For ZrHfSe2S2 (single layer), the biaxial strain in its plane giving a band gap of 0.774 eV, within 0.020 eV, was sought. The runs used PBE in VASP. Runs were available for -1.5, -0.75, 0, +0.75 and +1.5 %, and only for these.

The first run, at 0 %, gave 0.672 eV. Too low so far. The direction could not be told from one run, so a run at −0.75 % was added, which gave 0.577 eV. From the last two runs, a linear estimate placed the target near +0.81 %. Since +0.75 % was the closest available setting, it was used, giving 0.763 eV. That met the target: at +0.75 %, the result was 0.763 eV, after three runs in all.